## Tuning the lattice parameter a of Co3IrSi4 (R3) by share of Si replaced by Ge

For Co3IrSi4 (R3), we seek the share of Si replaced by Ge giving a lattice parameter a of 6.3783 Å, with a tolerance of 0.0020 Å, from r2SCAN calculations carried out in the unnamed plane-wave code. Calculations are available only at 0, 6.25, 12.5 and 25 %.

At 6.25 %, the first calculation yields 6.3489 Å. With the value too low and only one point available, the direction is unclear. A second run at 12.5 % gives 6.3590 Å. A straight line through the two most recent points meets the target near 24.4 %. The run at 25 %, the nearest possible setting, yields 6.3786 Å. The target of 6.3783 Å is thus met within the tolerance, and the search stops here.